**Tuning the density of Ti3Ga (P6_3/mmc) through the biaxial strain in the (0001) plane**

We searched for the biaxial strain in the (0001) plane that gave Ti3Ga (P6_3/mmc) a density of 5.544 g/cm³, within 0.010 g/cm³. The calculations used PBEsol in VASP 6.6.1. The answer had to come from runs at -1.5, -0.75, 0, +0.75 and +1.5 %. Those were the only settings allowed.

We started at 0 %. The result was 5.653 g/cm³.

Stretching a crystal usually lowers its density. The value so far was too high, so this fixed the side to search. We ran +1.5 % and obtained 5.538 g/cm³.

This lay within the tolerance of the target, so we stopped.

Interpolating between the runs, exactly 5.544 g/cm³ would have been reached at about +1.422 %.